## Tuning the Poisson's ratio of LaS (rock salt) through the share of S replaced by Te

To find the share of S replaced by Te at which LaS (rock salt) attains a Poisson's ratio of 0.288, within 0.002, we performed a series of PBEsol calculations with VASP 6.6.1. Since runs are possible only at 0, 25, 50, 75 and 100 %, the answer is restricted to these values.

We began at 50 %, where the calculation yields 0.307. As this exceeds the target and the direction of the dependence was not yet known, we made a second run at 0 % and obtained 0.289. This is close enough to the target of 0.288 to fall within the tolerance, which ended the search.